Among 15 crystals of space group P3m1, a crystal with a volume per atom of 12.24 Å³, within 0.70 Å³, was sought. Candidates were calculated one after another using r2SCAN+rVV10 in the unnamed plane-wave code.

The candidates and their known mean atomic mass were as follows.

```
candidate    mean atomic mass (u)
W4Te3Se3S2                 118.27
Al2In4PN5                   51.19
Nb2TeSe                     98.10
ZrSi3Ge2C2                  43.10
Si2SnC3                     35.15
YAlInN3                     45.45
Ti2NbSe2S4                  52.76
WMo3Te6Se2                 116.27
HgPbTe2                    165.75
MgSiGe2O5                   30.85
GaAlN2                      31.18
Al3NiPt                     66.94
Zn5CdS6                     52.64
Al8Te2Se3S3                 50.26
In5SbTe7Se2                116.47
```

Among crystals of space group P3m1, a higher mean atomic mass had mostly gone with a larger volume per atom in earlier results, and the choice was guided by this.

1. The first candidate was Al2In4PN5, with a volume per atom of 15.07 Å³.
2. The value was too high. The search moved to a lower mean atomic mass with GaAlN2 (31.18 u), which gave 10.84 Å³.
3. A straight line through the last two results put the target at a mean atomic mass of about 37.80 u. Of the remaining candidates, Si2SnC3 came nearest, with 35.15 u, and it gave 12.60 Å³.

The tolerance was met with this crystal, and the search ended.